## Tuning the mean nearest-neighbour distance of Ge2N2O (Cmc2_1) by share of Ge replaced by Si

Calculations with SevenNet-0 in SevenNet are used to find a suitable share of Ge replaced by Si for Ge2N2O (Cmc2_1). The target is a mean nearest-neighbour distance of 1.7028 Å. The tolerance is 0.0060 Å. Runs are possible only at the following settings: 0, 25, 50, 75 and 100 %.

The first run is at 25 %. It gives 1.7445 Å. The result lies above the target. The direction of change is not yet known. The next run, at 0 %, gives 1.8038 Å.

The last two results define a straight line. This line meets the target at about 43 %. The next run uses the nearest setting, 50 %, and gives 1.7054 Å. The result matches the target of 1.7028 Å within the tolerance. No further runs are needed.